Crystals that contain hafnium selected by their mean nearest-neighbour distance

Among 9 crystals that contain hafnium, we search for one whose mean nearest-neighbour distance equals 1.968 Å to within 0.030 Å. Each candidate is calculated in turn with PET-OMat-S in UPET 0.3.1. The table below lists the mean atomic mass of each candidate, which is already known.

```
candidate     structure  mean atomic mass (u)
HfAlPd     half-Heusler                 104.0
HfSi2N4          P2_1/m                  41.5
HfGeO4            I-4m2                  52.5
HfVO4              Cmmm                  48.9
Hf4TiB5            Immm                  81.6
SrHfSb6          P4/mmm                 124.6
HfTi2N3            Immm                  52.7
Hf2TiO6           P-3m1                  55.6
ZrHfTi2O8            Pm                  41.1
```

For crystals that contain hafnium, earlier results indicate that the mean nearest-neighbour distance is mostly larger where the mean atomic mass is higher. This relation helps in choosing which candidate to try.

The first candidate is Hf4TiB5, and its mean nearest-neighbour distance comes out as 2.367 Å. As the value is too high, the next candidate should have a lower mean atomic mass. For Hf2TiO6, with 55.6 u, the calculation gives 2.126 Å. Being above the target, this result leads us to HfVO4, which has a lower mean atomic mass of 48.9 u. The calculation returns 1.984 Å. This crystal is therefore the one being looked for, and the search stops.